We want the lattice parameter c of ZnSiBiP (R3m) to be 21.079 Å, give or take 0.008 Å. The setting we change is the pressure. Each run is a PBE calculation in VASP. The calculations can be done at 0, 0.5, 1, 1.5 and 2 GPa. No other settings are available.

We start at 0 GPa. The result is 21.123 Å. The last value was too high. Since pressure usually shortens the lattice parameters, the right move is toward 1 GPa. The result there is 21.033 Å.

A straight line through the last two points meets the target at roughly 0.49 GPa. So we try 0.5 GPa next. The result is 21.077 Å. The search ends here, after three runs, since this result meets the target within the tolerance.